Using PBEsol in SIESTA 5.4.2, we determine at which biaxial strain in the (001) plane the volume per atom of HfSiC2 (P-4m2) comes to 12.799 Å³, within 0.030 Å³. Calculations are available only at the following settings: -2, -1, 0, +1 and +2 %.

The first run, at 0 %, gives 13.098 Å³.

The value so far is too high. Since stretching a crystal usually gives it more volume, the next setting to try is -2 %, which gives 12.796 Å³.

This is within the tolerance, so the search ends here.